# Tuning the density of states near the Fermi level of TaCr2 (P6_3/mmc) by changing the share of Ta replaced by Nb

In this example, the question is at which share of Ta replaced by Nb the density of states near the Fermi level of TaCr2 (P6_3/mmc) reaches 0.98 states/eV per atom, within 0.01 states/eV per atom. To answer it, we run calculations with PBEsol in VASP. You cannot pick any value you like here. Runs are possible at 0, 25, 50, 75 and 100 %, and at no other settings.

As a first run, we take 0 %. This gives 0.96 states/eV per atom.

Because we started at an extreme setting and the result was too low, there is only one direction left to go. Next comes 50 %, which gives 1.01 states/eV per atom.

Next, we draw a straight line through the last two points. It meets the target near 20 %, so we run at 25 %, the closest setting, and get 0.98 states/eV per atom.

Since this lies within the tolerance, no further runs are needed.